Picking one of the crystals of space group I4/mmm by its maximum zone-centre phonon frequency without LO shift

The target was a maximum zone-centre phonon frequency without LO shift of 156.24 cm⁻¹, within 10.00 cm⁻¹, and the candidates were 11 crystals of space group I4/mmm. I calculated them one at a time with PET-OMat-S in UPET. The volume per atom of each candidate was already known from earlier calculations:

| candidate | volume per atom (Å³) |
|---|---|
| Zr4CN3 | 12.37 |
| Sn3SeS2 | 25.91 |
| CdPb4Se5 | 28.92 |
| AlGa2Fe9 | 11.83 |
| Sn4PbS5 | 25.44 |
| In2NiF4 | 17.13 |
| Co4RuSi10 | 13.32 |
| TiAgGe | 17.12 |
| NiIr2Si6 | 14.85 |
| WSi2 | 13.67 |
| CoNi2Ge6 | 15.36 |

I relied on a trend seen in earlier results for crystals of space group I4/mmm: a larger volume per atom mostly came with a lower maximum zone-centre phonon frequency without LO shift.

First I calculated Co4RuSi10. Its maximum zone-centre phonon frequency without LO shift was 374.36 cm⁻¹.

That was too high, so I took a crystal with a larger volume per atom next: Sn4PbS5, with a volume per atom of 25.44 Å³. It gave 215.72 cm⁻¹.

Since the value was too high, I went for CdPb4Se5, with a larger volume per atom of 28.92 Å³. It came out at 162.35 cm⁻¹.

Since that was close enough to 156.24 cm⁻¹, this crystal was the one sought.